At which biaxial strain in the (100) plane does the density of Hg5TeS4 (I-4m2) reach 7.612 g/cm³, within 0.010 g/cm³? This is answered by calculations with PBEsol in VASP. Only the settings 0, +1, +2 and +3 % can be computed.

At 0 %, the starting point, the result is 7.684 g/cm³. Result so far: too high. Physical basis for the next step: stretching a crystal usually lowers its density. Next setting: +1 %, giving 7.610 g/cm³. The target is reached within the tolerance after two runs, and the search ends here.